We search for the biaxial strain in the (111) plane that brings the volume per atom of LaNi2 (cubic Laves) to 16.65 Å³ ± 0.01 Å³, using MACE-MPA-0 in MACE 0.3.16. The accessible settings are limited to 0, +0.5, +1 and +1.5 %.

The first run, at 0 %, gives 16.56 Å³. The search moves to +0.5 %, because the value is too low and stretching a crystal usually gives it more volume. The result there is 16.64 Å³. The tolerance is met, and the search concludes.